Search over biaxial strain in the (0001) plane for a chosen band gap of LiNbF6 (R-3)

For LiNbF6 (R-3) we search for the biaxial strain in the (0001) plane that gives a band gap of 5.471 eV within 0.005 eV. Each run is a PBEsol calculation in Quantum ESPRESSO. Runs are possible only at -3, -2, -1 and 0 %.

At 0 % the result is 5.443 eV. With the first run at an end of the range and its value too low, there is just one side left to search. Next in line is -1 %, giving 5.472 eV. That is within the tolerance, so the search ends here.